Here the question is at what biaxial strain in the (001) plane the band gap of Sn3Se2S4 (Cm) comes to 0.694 eV within 0.002 eV, and it is answered by LDA calculations run in FLEUR MaX-R8.1. For every crystal, the structure entering these calculations had first been relaxed with PBE+D3(BJ). Runs are restricted to -2.25, -1.5, -0.75 and 0 %.

At -2.25 %, the initial value is 0.600 eV. The first run was made at one end of the available range, and its result was too low. Only settings on one side of it therefore remain, and the next run uses -0.75 %, which gives 0.694 eV. The result meets the target of 0.694 eV within the tolerance, which ends the search.